**The density of crystals that contain lithium and the search for a given value**

Which of 14 crystals that contain lithium has a density of 4.430 g/cm³, within 0.300 g/cm³? To find out, I calculated the density of the candidates one at a time with optB86b-vdW in VASP.

The known values of mean atomic mass for the candidates are these:

```
candidate          mean atomic mass (u)
Li2AlRhO4 (P-3m1)                 25.97
LiIn (Fd-3m)                      60.88
Li2InRhO4 (P-3m1)                 36.95
Li2GaIr (F-43m)                   68.96
Li6AsP (P-6m2)                    18.44
LiCd2Pt (Heusler)                106.71
LiAgB2Te4 (I-4)                   80.85
LiAuH2S2 (Pm)                     45.01
LiAl (Fd-3m)                      16.96
LiAl2Rh (Heusler)                 40.95
LiCdAu6 (P4/mmm)                 162.65
Li2MgZrO4 (I-4m2)                 24.18
LiNbO3 (R-3)                      29.57
Li2InIr (F-43m)                   80.23
```

The search was guided by a trend seen in earlier results for crystals that contain lithium, namely that a higher mean atomic mass mostly comes with a higher density.

1. For LiAgB2Te4, the first candidate, the result was 5.658 g/cm³.
2. This value is too high. A lower mean atomic mass was called for, so I chose Li2GaIr, at 68.96 u, which gave 8.621 g/cm³.
3. Against the rule of thumb, Li2GaIr took the value away from the target, which shows that the mean atomic mass is not all that counts. The search continued from there. To bring the value down, the next crystal needed a lower mean atomic mass. I took Li2MgZrO4, with 24.18 u, and the result was 4.042 g/cm³.
4. The last two results, taken on a straight line, point to a mean atomic mass of about 27.97 u. With 29.57 u, LiNbO3 comes nearest of the remaining candidates, and its result was 4.426 g/cm³.

The target is met by LiNbO3, at 4.426 g/cm³, after four runs in all.